Finding a target band gap among crystals that contain cadmium

The goal is a crystal with a band gap of 0.525 eV. A deviation of up to 0.070 eV is accepted. There are 8 crystals that contain cadmium to choose from. We calculate them one by one with PBE in VASP.

For each candidate, the formation energy is known from earlier work. The table collects these results.

```
candidate            formation energy (eV/atom)
HfCdO3 (R32)                              -2.50
Zn2Cd2TeSe2S (Pmm2)                       -0.59
CdCoTe2 (P-4m2)                           -0.10
CaZn6CdS8 (P-42m)                         -0.88
HfAl2CdO6 (P-3m1)                         -2.60
Rb2Cd8As3P3 (P2/m)                        -0.22
Zn6CdO7 (Imm2)                            -1.36
MgZnCd2Se4 (Pm)                           -0.78
```

The choice follows a trend seen in earlier results for crystals that contain cadmium. Those with a higher formation energy mostly have a smaller band gap.

Rb2Cd8As3P3 is calculated first. It gives 0.000 eV. The result is too low. We turn to a lower formation energy and choose CaZn6CdS8 (-0.88 eV/atom). It yields 1.869 eV. From the last two results, a linear estimate gives a formation energy of about -0.41 eV/atom. Among the remaining crystals, Zn2Cd2TeSe2S is nearest, at -0.59 eV/atom. The calculation gives 0.555 eV. The crystal matches the target within the tolerance. The search ends.